### Which of the crystals that contain rubidium comes closest to the wanted longitudinal speed of sound

The search concerns 9 crystals that contain rubidium. The aim is to find one with a longitudinal speed of sound of 3.18 km/s ± 0.06 km/s, calculating the candidates one at a time with rev-vdW-DF2 in CP2K 2026.2. The table lists the volume per atom of each candidate, taken from earlier calculations.

```
candidate           structure  volume per atom (Å³)
CsRbPdIBr5               Imm2                33.979
RbCdBr3      cubic perovskite                33.675
Rb2Ge2I3Cl3              Pmmm                35.887
CsRbNaScF6             P4/nmm                16.896
Rb2Te            antifluorite                51.586
RbF                 rock salt                22.764
CsRbCd2Br6              Fm-3m                34.015
Rb2Sr2I3Cl3              Pmmm                43.793
Rb2Ca2BrCl5              Cmmm                31.701
```

Among crystals that contain rubidium, a larger volume per atom has mostly gone with a lower longitudinal speed of sound in earlier results. The choice of candidates follows this.

The first candidate is Rb2Ca2BrCl5. Its longitudinal speed of sound comes out as 4.09 km/s. A value above the target calls for a larger volume per atom. The choice is Rb2Sr2I3Cl3, whose volume per atom is 43.793 Å³, and its result is 3.06 km/s. Since the value is too low, the search moves to a smaller volume per atom. CsRbCd2Br6, with 34.015 Å³, gives 3.21 km/s. This crystal fulfils the condition. The search ends after three runs.